Which of 11 crystals that contain nitrogen has a minimum direct gap of 1.07 eV, within 0.10 eV? The minimum direct gap is calculated for one candidate at a time with r2SCAN+D3(BJ) in GPAW 26.7.0. Previous calculations supply the following values of volume per atom:

| candidate | structure | volume per atom (Å³) |
|---|---|---|
| GaN | NiAs type | 9.591 |
| AlGaIn2N4 | Pm | 13.110 |
| GaN | zinc blende | 11.611 |
| AlB3N4 | Pmm2 | 10.309 |
| Al2GaInN4 | P-42m | 11.802 |
| AlB5N6 | P-62m | 9.421 |
| AlN | zinc blende | 10.391 |
| GaN | wurtzite | 11.594 |
| B2PN | P-6m2 | 13.216 |
| AlBN2 | Pmm2 | 11.598 |
| LiZnN | half-Heusler | 9.460 |

Within crystals that contain nitrogen, earlier results link a larger volume per atom to a smaller minimum direct gap in most cases. This points the search to the next candidate.

We begin with B2PN. Its minimum direct gap comes out as 0.58 eV. This is too low, so a crystal with a smaller volume per atom is next: AlGaIn2N4, with 13.110 Å³. It gives 1.08 eV. With a value this close to the target of 1.07 eV, this crystal is the answer, found after two runs.